## Controlling the volume per atom of Sb2Te2S (R3m) with the biaxial strain in the (0001) plane

The question is at which biaxial strain in the (0001) plane the volume per atom of Sb2Te2S (R3m) reaches 27.91 Å³, within 0.02 Å³. I answered it with LDA calculations in CP2K 2026.2. Only -0.5, 0, +0.5 and +1 % are available as settings for the runs.

I started at +1 %, which gives 28.31 Å³. So far the value is too high. The next setting follows from the fact that stretching a crystal usually gives it more volume, which points to 0 %. Its result is 28.05 Å³.

Linearly, the last two runs point to about -0.54 %. The nearest setting is -0.5 %, and the calculation there gives 27.92 Å³. This is within tolerance: 27.92 Å³ at -0.5 %, against a target of 27.91 Å³, reached in three runs.